### Screening crystals of the NiAs type for a target density

The aim of this search is to find which of 12 crystals of the NiAs type has a density of 7.33 g/cm³, within 0.30 g/cm³. The density is calculated for one candidate at a time with LDA in VASP.

The known values of mean atomic mass for the candidates are collected in the table below.

```
candidate,mean atomic mass (u)
CuO,40
PdBi,158
ZnO,41
HfB,95
InCu,89
PbO,112
AuSn,158
PtBi,202
MgTe,76
PbS,120
LaSc,92
KI,83
```

The choice among the candidates draws on earlier results for crystals of the NiAs type, in which those with a higher mean atomic mass mostly also have a higher density.

The search started from AuSn, for which the calculated density is 11.90 g/cm³. As the value is too high, the search moved to a lower mean atomic mass, taking HfB (95 u). The outcome was 11.18 g/cm³. The last result is too high, so a crystal with a lower mean atomic mass was taken next: ZnO, with a mean atomic mass of 41 u. It gave 7.10 g/cm³. This crystal meets the requirement, and the search is accordingly closed.